# The effective electron mass across crystals that contain oxygen: a search for a set value

The aim is to identify, among 9 crystals that contain oxygen, a crystal whose effective electron mass is 0.776 mₑ within 0.010 mₑ. Candidates are calculated sequentially with PBEsol+D3(BJ), using VASP. The table below lists the minimum direct gap of each candidate, taken from earlier calculations.

```
candidate   structure  minimum direct gap (eV)
CO2              Pnma                     6.58
LaBi2ClO4      P4/mmm                     1.36
Al2O3            R-3c                     6.22
SiO2              I-4                     5.88
Mg3ZnSn2O8       R-3m                     1.25
Mg3ZnSi2O8       R-3m                     3.77
Mg3ZnGe2O8       R-3m                     2.25
Ge2N2O           Imm2                     3.00
MgZnO2            R3m                     1.65
```

The selection relies on a trend seen in earlier results for crystals that contain oxygen: a larger minimum direct gap mostly accompanies a larger effective electron mass.

Ge2N2O is calculated first. Its effective electron mass is 0.327 mₑ.

The result is too low. The next candidate therefore has a larger minimum direct gap: CO2, at 6.58 eV, which gives 0.781 mₑ.

With this result the target of 0.776 mₑ is met within the tolerance, and the search among the crystals ends here.